The question here is at which strain along [11-20] under uniaxial stress the uniaxial stress of ZnTe (wurtzite) reaches -0.61 GPa, to within 0.10 GPa. We answer it with PBEsol calculations in VASP 6.6.1. Only the settings -2, -1, +1 and +2 % are available for runs.

A first calculation at -2 % yields -1.37 GPa. The value so far is too low. Since more stretching needs more tensile stress, the next run moves to -1 %, which gives -0.67 GPa. That is close enough to the target of -0.61 GPa, and the search stops after two runs.